We want the share of Hf replaced by Sn at which Hf3GeO8 (P-4m2) has a density of 3.40 g/cm³. A tolerance of 0.04 g/cm³ is allowed. The runs use MACE-MPA-0 in MACE. Runs are possible only at 0, 33.3, 66.7 and 100 %.

The first run is at 100 %. It gives 2.79 g/cm³.

As the first run was made at an end of the range and fell short, there is just one direction left to explore. Trying 66.7 % gives 3.08 g/cm³.

Draw a straight line through the last two points. It hits the target near 30 %. The next run is at 33.3 % and gives 3.38 g/cm³.

The result lies within the tolerance, so the search is over.

Table of runs, in the order made:

```
share replaced (%)  density (g/cm³)
100                            2.79
66.7                           3.08
33.3                           3.38
```